## Tuning the density of states near the Fermi level of TiAu4 (I4/m) by thickness of a film with (101) faces

Using the unnamed code with HSE06, I determine at which thickness of a film with (101) faces the density of states near the Fermi level of TiAu4 (I4/m) is 0.317 states/eV per atom, to within 0.009 states/eV per atom. The geometries had been relaxed with r2SCAN before I ran these calculations. My calculations are restricted to the settings 6.7, 10.1, 13.5 and 16.9 Å, so I cannot evaluate any value in between.

I begin with a run at 10.1 Å and obtain 0.413 states/eV per atom. The value is above the target, and one run does not show the direction. A second run at 13.5 Å gives 0.356 states/eV per atom.

The last change was correct in direction but insufficient. The run at 16.9 Å gives 0.315 states/eV per atom. This is close enough to 0.317 states/eV per atom, so no further run is needed.